Which biaxial strain in the (110) plane brings the in-plane stress of MoSiGe (I4mm) to -6.81 GPa, within 1.00 GPa, was established by successive PBEsol calculations with GPAW. Only the settings -2.4, -1.2, +1.2 and +2.4 % can be examined, as the runs are restricted to these values.

Starting at -2.4 %, the calculation gives -13.90 GPa.

Because more stretching needs more tensile stress, a result that is too low points to the side of the range where +1.2 % lies, and the run at that setting gave 5.52 GPa.

A straight line through the last two results reaches the target at about -1.1 %. The nearest available setting is -1.2 %, which gives -6.46 GPa.

That result falls within the tolerance, which brought the search to an end.